Here we ask which of 14 chlorine-doped crystals comes within 0.20 eV of a substitution energy of -0.93 eV. Calculations with SevenNet-0+D3(BJ) in SevenNet are run for one candidate after another.

From earlier calculations, we already know the distance to the site's neighbours of each candidate. The table below lists these values.

| candidate | crystal structure | defect | mean distance to neighbours (Å) |
|---|---|---|---|
| ZrSe2 | CdI2 type | Cl-doped, +0.75% biaxial strain in the (0001) plane, cell of 27 atoms | 2.69 |
| Sr3PbO | Pm-3m | Cl-doped, cell of 35 atoms | 2.84 |
| ScAlIn2O6 | P-6m2 | Cl-doped, cell of 30 atoms | 2.20 |
| Y4ZnP4O | P-43m | Cl-doped, cell of 40 atoms | 2.51 |
| Al2O3 | R-3c | Cl-doped, cell of 40 atoms | 2.17 |
| SiGeO4 | Cmmm | Cl-doped, cell of 24 atoms | 2.35 |
| MoTeSe | P-6m2 | Cl-doped, cell of 24 atoms | 2.55 |
| Gd2O3 | Ia-3 | Cl-doped, cell of 40 atoms | 2.68 |
| Hf4TeSe6S | Pm | Cl-doped, cell of 24 atoms | 2.63 |
| WSeS | P3m1 | Cl-doped, cell of 36 atoms | 2.54 |
| ZrHf3Te3Se5 | Pm | Cl-doped, cell of 24 atoms | 2.68 |
| Na4SeSO8 | F222 | Cl-doped, cell of 28 atoms | 2.58 |
| MgSiO3 | C2/m | Cl-doped, cell of 30 atoms | 2.28 |
| WMoSe4 | P-6m2 | Cl-doped, −1.6% biaxial strain in the (0001) plane, cell of 24 atoms | 2.51 |

Among chlorine-doped crystals, a larger distance to the site's neighbours usually goes with a lower substitution energy, according to earlier results. This helps us decide which candidate to try next.

1. The first candidate is Cl-doped Hf4TeSe6S, and its substitution energy comes out at -0.62 eV.
2. The result is above the target. We therefore move to a larger distance to the site's neighbours and try Cl-doped ZrHf3Te3Se5 (2.68 Å), which gives -0.63 eV.
3. Too high. The next candidate should have a larger distance to the site's neighbours, so we pick Cl-doped ZrSe2, with 2.69 Å, and get -0.89 eV.

This is the crystal we were looking for.